# Searching among crystals that contain iron for a given maximum lasting d-shell moment

Among 15 crystals that contain iron, which one has a maximum lasting d-shell moment equal to 4.772 μB, to within 0.200 μB? We answer this by calculating the maximum lasting d-shell moment of candidates in turn, using PBEsol+DMFT in w2dynamics 1.1.5 on the bands of Quantum ESPRESSO 7.5. All geometries were taken from earlier relaxations with r2SCAN. DMFT describes the paramagnet at 600 K. The following table lists the maximum instantaneous d-shell moment of the candidates, as found in earlier calculations.

```
candidate               max. instantaneous moment of a d shell (μB)
FePb2 (I4/mcm)                                                 2.66
Fe2NiSn (F-43m)                                                2.72
ZrFeCo (Imma)                                                  2.07
FeSn2 (I4/mcm)                                                 2.16
Fe2Ni4Pt3 (C2/m)                                               2.86
CaFeBrO2 (C2/m)                                                4.74
TiGa5Fe2 (I4/mmm)                                              2.27
Sr2FeCuSO3 (P4/nmm)                                            4.68
Ba2Fe2Se2OF2 (I4/mmm)                                          3.85
Fe3As (Cu3Au type)                                             2.40
Ba2Fe2Se2Cl2O (I4/mmm)                                         3.87
Ti2FeNiO6 (R3)                                                 3.83
Ga4FeIr3 (Im-3m)                                               1.70
FeGe (P2_13)                                                   1.89
FeCoRuGe (R-3m)                                                2.88
```

We are guided by earlier results for crystals that contain iron: within this group, a larger maximum instantaneous d-shell moment mostly goes with a larger maximum lasting d-shell moment. Starting with Ga4FeIr3, the calculation gives 0.214 μB. That is too low, so we turn to a crystal with a larger maximum instantaneous d-shell moment: CaFeBrO2, whose maximum instantaneous d-shell moment is 4.74 μB. It gives 4.712 μB. With this result we have found the crystal sought, and the search ends.